# Matching a required substitution energy within tantalum-doped crystals

The search covers 11 tantalum-doped crystals, and ends when a candidate with a substitution energy of -1.70 eV, within 0.10 eV, is found. Each PET-OMAD-S calculation is done in UPET. The candidates and their change in volume per atom, taken from earlier calculations, are shown below.

| candidate | crystal structure | defect | change in volume (%) |
|---|---|---|---|
| Ba2MgWO6 | Fm-3m | Ta-doped, cell of 40 atoms | 0.5 |
| NbMoN2 | P-6m2 | Ta-doped, cell of 32 atoms | 0.0 |
| HfTi4N5 | R-3m | Ta-doped, cell of 40 atoms | -0.5 |
| ReW2O9 | Cmmm | Ta-doped, cell of 24 atoms | 1.2 |
| ZrTi2 | P-6m2 | Ta-doped, cell of 36 atoms | -0.6 |
| VCoSi | I-4m2 | Ta-doped, −1% biaxial strain in the (001) plane, cell of 24 atoms | 1.0 |
| Sc6InCd | P-6m2 | Ta-doped, cell of 24 atoms | -1.5 |
| YB2C2 | P4/mbm | Ta-doped, cell of 40 atoms | -2.3 |
| TiNbN2 | Pmm2 | Ta-doped, cell of 32 atoms | 0.0 |
| Hf5Sb4 | P6_3/mcm | Ta-doped, cell of 36 atoms | -0.5 |
| Zr3NbC4 | R-3m | Ta-doped, cell of 32 atoms | -1.0 |

For tantalum-doped crystals, previous results suggest that the substitution energy is mostly lower when the change in volume per atom is larger, and the candidates are chosen with this in mind.

The first calculation, for Ta-doped TiNbN2, gives a substitution energy of -0.05 eV. Too high, so Ta-doped ReW2O9 is chosen next for its larger change in volume per atom of 1.2 %. Its result is -1.70 eV. This is the crystal that matches -1.70 eV, so the search finishes here.